**Selecting from crystals that contain gallium by band gap**

Among 11 crystals that contain gallium, we want one with a band gap of 3.3 eV, give or take 0.1 eV. The calculations use PBE in GPAW and treat one candidate per run. The crystal structures were relaxed beforehand with PBEsol, a different method from the one used for these values. Each candidate's mean atomic mass is known in advance. The values are:

| candidate | structure | mean atomic mass (u) |
|---|---|---|
| GaHg2 | P-62m | 157 |
| ScGaTe2H2 | Pmm2 | 62 |
| Na2Ga2Si3GeO12 | P1 | 27 |
| Al4GaAs2P3 | Cm | 42 |
| GaAgSO | P3m1 | 56 |
| ScGaN2 | Pna2_1 | 36 |
| Al2GaInN4 | P3m1 | 37 |
| AlGaB2Sb4 | Pmm2 | 76 |
| Ba2Ga2HgO6 | R-3m | 65 |
| GaIn2W2C | Amm2 | 113 |
| Ga4In2As3P3 | P1 | 69 |

The search is guided by a trend seen in earlier results for crystals that contain gallium. Those with a higher mean atomic mass mostly have a smaller band gap.

We start with GaAgSO, which gives 0.0 eV.

That is too low, so the next candidate has a lower mean atomic mass: Na2Ga2Si3GeO12, with 27 u. It gives 3.9 eV.

The linear estimate from the last two results is a mean atomic mass of about 31 u. We take ScGaN2, the nearest candidate left with 36 u, and obtain 3.3 eV.

Its result is within the tolerance, so the search stops here with this crystal as the answer.